# Substitution energy across aluminium-doped crystals

Search among 14 aluminium-doped crystals for one with a substitution energy of -2.063 eV, with a tolerance of 0.100 eV. The substitution energy of each candidate is calculated in turn, with r2SCAN in the unnamed code. From earlier runs, the change in volume per atom of each candidate is as follows.

```
candidate	crystal structure	defect	change in volume (%)
GeSn6C5	P3m1	Al-doped, cell of 36 atoms	-1.7
Ca5Si3	I4/mcm	Al-doped, cell of 32 atoms	1.3
ZrTiSi2	Pmc2_1	Al-doped, cell of 32 atoms	0.8
Fe2B	I4/mcm	Al-doped, cell of 24 atoms	5.0
Hf2Ge	I4/mcm	Al-doped, cell of 24 atoms	0.6
ZrSiC2	R3m	Al-doped, cell of 28 atoms	1.0
Si3GeSn	R3m	Al-doped, cell of 30 atoms	0.6
HgS	P6_3mc	Al-doped, cell of 36 atoms	-0.8
Si2Ge2Sn	R3m	Al-doped, cell of 30 atoms	0.5
Si9GeC2	Cm	Al-doped, cell of 24 atoms	0.4
Rb4Ni3Pd3S8	C2	Al-doped, cell of 36 atoms	1.2
HfSiC2	P3m1	Al-doped, cell of 72 atoms	0.4
Hf3Si2	P4/mbm	Al-doped, cell of 30 atoms	0.6
Mg2Ga3Ru	R-3m	Al-doped, cell of 24 atoms	0.0
```

Among aluminium-doped crystals, a larger change in volume per atom has mostly gone with a higher substitution energy in earlier results, so the choice is made with that in mind.

A first calculation on Al-doped Hf3Si2 returns 1.206 eV.

Above target, so the next pick is Al-doped GeSn6C5, whose change in volume per atom, -1.7 %, is smaller. Result: -2.109 eV.

Close enough to -2.063 eV. This crystal is the one, found after two runs.